### Crystals of the CsCl type that contain iron screened for a target transverse speed of sound

A crystal with a transverse speed of sound of 2.062 km/s (tolerance 0.060 km/s) is sought among 10 crystals of the CsCl type that contain iron. Each candidate is calculated in turn, using PET-OMat-S in UPET.

Known mean atomic masses of the candidates:

```
candidate  mean atomic mass (u)
VFe                        53.4
FeRh                       79.4
MnFe                       55.4
AlFe                       41.4
FeSn                       87.3
TiFe                       51.9
FeCo                       57.4
FeRu                       78.5
GaFe                       62.8
TaFe                      118.4
```

Previous results show that, for crystals of the CsCl type that contain iron, the mean atomic masses and transverse speeds of sound mostly move in opposite directions: a higher mean atomic mass goes with a lower transverse speed of sound. The choice was made accordingly.

1. Starting with FeRh, a transverse speed of sound of 2.258 km/s is obtained.
2. To bring the value down, FeSn is calculated (mean atomic mass 87.3 u, higher): 2.081 km/s.

This matches the target within the tolerance, and the search ends with this crystal.